Find the biaxial strain in the (001) plane for which the minimum direct gap of Ba2HfTiO6 (Pmm2) is 4.48 eV, to within 0.02 eV. The minimum direct gap comes from B3LYP+D3(BJ) calculations in the unnamed plane-wave code. The crystal structures were relaxed beforehand with PBEsol, a different method from the one used here. The available settings are -2, -1, 0, +1 and +2 %. There are no runs at any other setting.

The first calculation, at +2 %, yields 4.32 eV. Too low at an extreme setting means the search can only move one way. The next run uses +1 % and returns 4.41 eV.

On a straight line through the last two results, the target sits at about +0.2 %. At 0 %, the nearest setting, we get 4.49 eV. That meets the target of 4.48 eV within the tolerance, which ends the search.